## Target volume per atom for Cu3AsSe4 (I-42m) and the pressure that gets there

We want the pressure that brings the volume per atom of Cu3AsSe4 (I-42m) to 20.7 Å³, give or take 0.1 Å³. Calculations with LDA, run in SIESTA 5.4.2, are used to find it. The set-up allows 0, 1.5, 3 and 6 GPa only, so any answer has to come from one of these.

We begin at 0 GPa, which gives 21.2 Å³.

Because pressure lowers the volume per atom, and the current value is too high, 3 GPa is the setting to try next. It gives 20.4 Å³.

The last two runs, joined by a straight line, point to roughly 1.9 GPa. Running at 1.5 GPa, the nearest available, gives 20.8 Å³.

That is within the tolerance of the target, so the search stops here after three runs.